For Ir (fcc), we look for the share of Ir replaced by Rh that brings the density to 22.757 g/cm³, within 0.500 g/cm³. The runs are done with PBEsol in VASP 6.6.1. Runs can only be done at 0, 25, 50, 75 and 100 %. Nothing in between is available.

The search begins at 75 %, with a result of 15.263 g/cm³.
With the value too low and no trend from one run, the next calculation at 50 % gives 17.794 g/cm³.
A straight line through the two latest runs crosses the target at about 1 %. The run at 0 %, nearest to this, gives 22.669 g/cm³.
That is close enough to the target of 22.757 g/cm³, so the search stops here after three runs.